### Finding the biaxial strain in the (100) plane that gives VWMo2S8 (Pmm2) the wanted density

This memo records a search for the biaxial strain in the (100) plane at which VWMo2S8 (Pmm2) reaches a density of 5.56 g/cm³, give or take 0.01 g/cm³. All runs use PBE+D3(BJ) in GPAW 26.7.0. I can run the calculation at -2.25, -1.5, -0.75 and 0 % and at no other setting.

Starting point: −1.5 %, with a result of 5.70 g/cm³. The value so far is too high. Since stretching a crystal usually lowers its density, I moved to −0.75 %, which gave 5.63 g/cm³. A linear estimate from the last two points puts the target near 0.00 %. I ran the closest setting, 0 %, and got 5.56 g/cm³. That is within tolerance, so I stopped there.